## Searching crystals of space group R-3m for a wanted mean nearest-neighbour distance

Which of these 13 crystals of space group R-3m has a mean nearest-neighbour distance of 2.628 Å, within 0.060 Å? We calculate the mean nearest-neighbour distance for one candidate at a time, using r2SCAN+D4 in VASP 6.6.1.

The mean atomic mass is already known for every candidate. Here it is:

```json
[
  {"candidate": "MgTe", "mean atomic mass (u)": 76.0},
  {"candidate": "ZnTe", "mean atomic mass (u)": 96.5},
  {"candidate": "NaHF2", "mean atomic mass (u)": 15.5},
  {"candidate": "CdCl2", "mean atomic mass (u)": 61.1},
  {"candidate": "AgHF2", "mean atomic mass (u)": 36.7},
  {"candidate": "AgInTe2", "mean atomic mass (u)": 119.5},
  {"candidate": "BiSbTe3", "mean atomic mass (u)": 142.7},
  {"candidate": "LiAlO2", "mean atomic mass (u)": 16.5},
  {"candidate": "Zn2GaIn3O8", "mean atomic mass (u)": 48.1},
  {"candidate": "MgI2", "mean atomic mass (u)": 92.7},
  {"candidate": "Tl2O", "mean atomic mass (u)": 141.6},
  {"candidate": "Al2AsP", "mean atomic mass (u)": 40.0},
  {"candidate": "In2Te3", "mean atomic mass (u)": 122.5}
]
```

For crystals of space group R-3m, a higher mean atomic mass mostly goes with a larger mean nearest-neighbour distance, as earlier results show. That helps us decide which candidate to try.

We begin with Al2AsP, and the result is 2.543 Å. To bring the value up, we go to a crystal with a higher mean atomic mass: CdCl2, at 61.1 u. This gives 2.644 Å. So this is the crystal we were looking for, and the search stops here after two runs.